Finding a crystal with a target formation energy among crystals that contain tungsten

Among 12 crystals that contain tungsten, we look for a formation energy of -0.59 eV/atom within 0.02 eV/atom, calculating one candidate after another with PBE+D3(BJ) in the unnamed code. Earlier calculations already provide the volume per atom for every candidate, listed here.

```json
[
  {"candidate": "RuWO4 (P-6m2)", "volume per atom (Å³)": 11.64},
  {"candidate": "WSe3 (ReO3 type)", "volume per atom (Å³)": 29.46},
  {"candidate": "W2Se3S (P3m1)", "volume per atom (Å³)": 19.50},
  {"candidate": "TaWSe4 (C2/m)", "volume per atom (Å³)": 20.52},
  {"candidate": "NbWTeS3 (P3m1)", "volume per atom (Å³)": 19.23},
  {"candidate": "ReW3S8 (Pmm2)", "volume per atom (Å³)": 17.32},
  {"candidate": "V2WMoS8 (P-6m2)", "volume per atom (Å³)": 16.91},
  {"candidate": "W2S3O3 (Cmm2)", "volume per atom (Å³)": 22.45},
  {"candidate": "WMoTeS3 (P3m1)", "volume per atom (Å³)": 18.88},
  {"candidate": "VWS4 (C2/m)", "volume per atom (Å³)": 16.90},
  {"candidate": "W3MoSe8 (P-6m2)", "volume per atom (Å³)": 19.82},
  {"candidate": "WMoSe3S (Cm)", "volume per atom (Å³)": 19.22}
]
```

Candidates are chosen using a trend seen in earlier results for crystals that contain tungsten. Those with a larger volume per atom mostly show a higher formation energy. Starting with WMoTeS3, we obtain -0.75 eV/atom. To raise the value, the next candidate has a larger volume per atom. This is W3MoSe8 at 19.82 Å³, giving -0.59 eV/atom. This crystal falls within the tolerance and is therefore the match. The search took two runs.